Among 12 crystals of space group Pmmm, a density of 7.11 g/cm³ (tolerance 0.20 g/cm³) is sought. Each candidate is calculated in turn with PBE using VASP 6.6.1.

Each candidate's mean atomic mass is available in advance, as listed here.

<table>
<tr><th>candidate</th><th>mean atomic mass (u)</th></tr>
<tr><td>MnFePdPt</td><td>103.1</td></tr>
<tr><td>HfGeO4</td><td>52.5</td></tr>
<tr><td>Ti3NbSi2Ge2</td><td>54.7</td></tr>
<tr><td>ZrNbCN</td><td>52.5</td></tr>
<tr><td>Ni7Pd</td><td>64.7</td></tr>
<tr><td>Be3BiN</td><td>50.0</td></tr>
<tr><td>MnCoNiPt</td><td>91.9</td></tr>
<tr><td>Ti2NbRu4Mo</td><td>86.1</td></tr>
<tr><td>Co2NiPd</td><td>70.7</td></tr>
<tr><td>Li2Al3Ga</td><td>27.4</td></tr>
<tr><td>BaSrHfNbO6</td><td>59.2</td></tr>
<tr><td>Mn2CoNi</td><td>56.9</td></tr>
</table>

Trend from earlier results, limited to crystals of space group Pmmm: higher mean atomic mass, mostly higher density. Candidates are picked accordingly.

1. The search starts with Be3BiN, which gives 6.32 g/cm³.
2. The value is below the target, so Ti3NbSi2Ge2 comes next. Its mean atomic mass, 54.7 u, is higher, and its result is 5.77 g/cm³.
3. The result for Ti3NbSi2Ge2 lies further from the target, although the mean atomic mass suggested otherwise. The search continues with this in mind. To bring the value up, Co2NiPd is taken next, with a higher mean atomic mass of 70.7 u. It gives 9.67 g/cm³.
4. Joining the last two results by a straight line, the target corresponds to a mean atomic mass near 60.2 u. Next is BaSrHfNbO6, at 59.2 u, giving 6.99 g/cm³.

The target value 7.11 g/cm³ is met by this crystal, and the search stops.